**Dependence of the band gap of YSc2InN4 (R3m) on biaxial strain in the (0001) plane**

Aim: to find the biaxial strain in the (0001) plane at which the band gap of YSc2InN4 (R3m) reaches 0.33 eV, within 0.02 eV. Method: PBEsol calculations in VASP 6.6.1. Only the settings -3.6, -2.4, -1.2 and 0 % are available for the calculations.

First setting: 0 %. Result: 0.68 eV. The first run used an end setting of the range and its result was too high, so only settings on one side remain. The next is -1.2 %, which gives 0.57 eV. A straight line through the last two runs reaches the target at about -3.8 %. The nearest available setting is -3.6 %, which gives 0.34 eV. The value is within the tolerance, which ends the search after three runs.